The density of Sn2SeS (R-3m) is calculated at several values of biaxial strain in the (11-20) plane with PBEsol in VASP, until it reaches 5.82 g/cm³ to within 0.01 g/cm³. Results can only be obtained for -1.5, -1, -0.5 and 0 %.

The search begins at 0 %, which gives 5.79 g/cm³.

At this stage the result is too low. It is known that stretching a crystal usually lowers its density, so the search moved to −1 %, which gave 5.86 g/cm³.

The last two runs, joined by a straight line, reach the target at approximately −0.43 %. The next run is therefore at −0.5 %, which gives 5.82 g/cm³.

As this is within the tolerance around the target, the search ends.